**Which of the crystals that contain sulfur has the required mean nearest-neighbour distance?**

We are given 15 crystals that contain sulfur and wish to find one whose mean nearest-neighbour distance lies within 0.03 Å of 2.65 Å. The mean nearest-neighbour distance is computed for a single candidate at a time, with PBE in the unnamed plane-wave code. The known mean atomic masses of the candidates are these.

```
candidate            mean atomic mass (u)
Al2S3 (R-3)                         30.03
Ga4Te5S (P1)                        94.90
Cd4Pb2TeS5 (P3m1)                   96.00
MgZn2Cd2S5 (R3m)                    54.02
LiAuS (Fddd)                        78.66
Li2Pd3SN8 (R-3m)                    34.09
ScAgSO (I-4m2)                      50.22
Na2TaNbS6 (R3)                      51.22
In2Ni3S2 (R-3m)                     67.12
Sn2SeS (P4/mmm)                     87.11
SnPb4S5 (I4/mmm)                   110.78
Zn3Cd8HgSe10S2 (P1)                 89.58
Zn6Te3Se2S (P31m)                   80.42
Mg2AlIn3S8 (R-3m)                   48.32
ZnPbS2 (P3m1)                       84.17
```

Earlier results for crystals that contain sulfur show that those with a higher mean atomic mass mostly have a larger mean nearest-neighbour distance. We use this to guide the choice. Take In2Ni3S2 first. Its calculated mean nearest-neighbour distance is 2.33 Å. To bring the value up, we move to Cd4Pb2TeS5, whose mean atomic mass of 96.00 u is higher. Its result is 2.66 Å. That matches the target of 2.65 Å, so this crystal is the one sought.